# Which of the crystals that contain selenium has the desired transverse speed of sound?

Among 10 crystals that contain selenium, the search is for a crystal with a transverse speed of sound of 1.95 km/s, allowing 0.05 km/s. Each candidate's transverse speed of sound is computed in turn with HSE06 in the unnamed code.

As a guide, the following table gives the mean atomic mass of each crystal, already known.

```
candidate     structure  mean atomic mass (u)
CaMgGaAgSe4         I-4                 69.73
Mg6Te5Se           C2/m                 71.90
La2Se3            P-3m1                102.95
Ga4Cu2P2Se3S         C2                 61.41
Zn2SeO            P-4m2                 56.43
Y2Se3             P-3m1                 82.95
Ga2CuAgTe3Se         P1                 96.58
KInSe2             R-3m                 77.97
MgCdSe2           P-4m2                 73.66
Ga4Cu2P2SeS3         C2                 53.59
```

In crystals that contain selenium, as earlier calculations show, a higher mean atomic mass mostly coincides with a lower transverse speed of sound. The search takes this tendency as its guide.

Beginning with Mg6Te5Se, the transverse speed of sound is found to be 2.70 km/s.

With the value above the target, Ga2CuAgTe3Se is chosen for its higher mean atomic mass of 96.58 u. Its result is 1.98 km/s.

At 1.98 km/s, the value for Ga2CuAgTe3Se satisfies the requirement, after two runs in all.